For ZnSe (wurtzite), we search for the biaxial strain in the (0001) plane that gives an in-plane stress of 1.68 GPa, with a tolerance of 0.40 GPa. The calculations use PBE in VASP 6.6.1. Calculations are limited to this set: -3, -1.5, +1.5 and +3 %.

We start at −1.5 % and get −1.95 GPa. We know that more stretching needs more tensile stress. With the current value too low, that points towards +1.5 %, and the run there gives 1.64 GPa. That is close enough to 1.68 GPa, and the search ends after two runs.